**Finding the pressure at which AlGaAsP (Pmc2_1) reaches a set lattice parameter b**

Sought is the pressure that brings the lattice parameter b of AlGaAsP (Pmc2_1) to 6.777 Å, to within 0.003 Å, as calculated with PBE+D3 in GPAW. At settings other than 0, 0.5, 1, 1.5 and 2 GPa, no runs are possible.

Starting at 0 GPa, the result is 6.836 Å. Known from physics: pressure usually shortens the lattice parameters. With the current value too high, the search moves to 1 GPa and obtains 6.806 Å. Next comes 2 GPa, the available setting nearest to 1.97 GPa, where a straight line through the last two runs reaches the target. It gives 6.778 Å. That result is close enough to the target of 6.777 Å, and the search stops after three runs.